Here the task is to tune the strain along [0001] under uniaxial stress until the volume per atom of WMoTeSe3 (P3m1) is 20.43 Å³, within 0.02 Å³. The runs are done with PBE+D3(BJ) in VASP 6.6.1. Keep in mind that runs exist for -2.4, -1.6, -0.8 and 0 % only.

Starting at -1.6 %, we obtain 20.55 Å³. We move to -2.4 %, since the value so far is too high and stretching a crystal usually gives it more volume. This run gives 20.42 Å³. This lies within the tolerance of the target, so no further runs are needed.